The aim is to find, among 14 crystals of space group C2, one with a band gap of 0.86 eV, within 0.10 eV. Candidates are calculated one by one with PBEsol in Quantum ESPRESSO 7.5. The table lists the known mean atomic mass of each candidate.

```
candidate	mean atomic mass (u)
Al3AsP2O12	22.77
GaInCu2W4O16	54.29
Fe2Se2S	60.34
In5As2P3	81.69
Ti2VCN2	31.12
TaNb3Sb4	118.34
Si2Ge3SnN8	36.06
Ge4PbO9	45.84
Al2Ga2SbAsP2	56.51
TaNb3P4	72.95
La3YTa2Nb2O16	54.56
Al2GaIn5S8	59.64
Zr2HfTiS2O6	47.41
AlInCu2W4O16	52.51
```

Earlier results for crystals of space group C2 show that a higher mean atomic mass mostly goes with a smaller band gap. This guides the choice. The first run, on In5As2P3, yields 0.15 eV. Too low, so the search moves to a lower mean atomic mass and takes TaNb3P4 (72.95 u), which yields 0.00 eV. For TaNb3P4, the result moved away from the target. The mean atomic mass is only a rough guide, and another candidate comes next. A lower mean atomic mass should raise the result, so Fe2Se2S (60.34 u) follows and gives 0.00 eV. A lower mean atomic mass should raise the result, so Zr2HfTiS2O6 (47.41 u) follows and gives 1.33 eV. By a linear estimate from the last two results, the target lies near a mean atomic mass of 51.98 u. The closest candidate left is AlInCu2W4O16 (52.51 u), which yields 0.80 eV. The search ends here. This crystal meets the target of 0.86 eV.